At which biaxial strain in its plane does the band gap of PdPtSe2S2 (single layer) reach 0.75 eV, within 0.02 eV? Calculations with AM05 in SIESTA answer this. Only the settings -0.8, 0, +0.8 and +1.6 % are available for runs.

We start at 0 %. The result is 0.85 eV. This lies above the target. To learn which way to go, a second run follows at +1.6 %. It yields 0.64 eV. The last two runs suggest, on a straight line, about +0.76 %. So the next run is at +0.8 %, the nearest setting. It gives 0.75 eV. This matches the target within the tolerance, so the search ends after three runs.